# Finding the pressure that gives WMoO6 (I4/mmm) the density I want

To find the pressure at which WMoO6 (I4/mmm) has a density of 5.75 g/cm³ (within 0.01 g/cm³), I ran a series of PBEsol calculations with VASP. Keep in mind that the available settings are limited to 0, 2.5, 5 and 7.5 GPa.

Starting at 0 GPa, the calculation yields 5.68 g/cm³.

At this point the result is too low. We know that pressure raises the density, so the search moves to 2.5 GPa, and that run gives 5.74 g/cm³.

That meets the target within the tolerance, so we can stop here.